Dependence of the maximum zone-centre phonon frequency without LO shift of Li4NCl (R-3m) on the biaxial strain in the (10-10) plane

This section determines the biaxial strain in the (10-10) plane that brings the maximum zone-centre phonon frequency without LO shift of Li4NCl (R-3m) to 641.0 cm⁻¹, to within 2.0 cm⁻¹, using PBEsol as implemented in VASP. Calculations are available only at the settings -1.5, 0, +1.5 and +3 %.

The initial run is made at 0 % and gives 619.5 cm⁻¹. A second point is needed, as the value is too low but one run cannot show which way to go. At +1.5 %, the result is 600.3 cm⁻¹.

A straight line through the last two runs reaches the target at about -1.7 %. The nearest available setting is -1.5 %, which gives 639.7 cm⁻¹. The result falls within the tolerance, which ends the search after three runs.

For reference, the runs described above are given below in the order in which they were made.

<table>
<tr><th>strain (%)</th><th>max. phonon at Γ, no LO shift (cm⁻¹)</th></tr>
<tr><td>0</td><td>619.5</td></tr>
<tr><td>1.5</td><td>600.3</td></tr>
<tr><td>-1.5</td><td>639.7</td></tr>
</table>